Which of 8 single layers has an in-plane Young's modulus of 14 N/m, within 1 N/m? To find out, we run PBEsol calculations in the unnamed plane-wave code, one candidate per run.

The table below lists the mean nearest-neighbour distance of each candidate, known from earlier calculations.

| candidate | mean nearest-neighbour distance (Å) |
|---|---|
| In6Te2Se3S | 2.636 |
| PbI2 | 3.214 |
| BiSbTe3 | 3.035 |
| Ge2BrN | 2.160 |
| Sn2BrN | 2.367 |
| Zr2SeS3 | 2.563 |
| Pb2BrN | 2.445 |
| NbSnS4 | 2.486 |

Here is what guides the choice: among single layers, a larger mean nearest-neighbour distance mostly goes with a lower in-plane Young's modulus, going by earlier results.

Starting with In6Te2Se3S, we get an in-plane Young's modulus of 48 N/m.

That is too high, so a crystal with a larger mean nearest-neighbour distance comes next: PbI2, with a mean nearest-neighbour distance of 3.214 Å. It gives 14 N/m.

That matches 14 N/m, so the search ends here after two runs.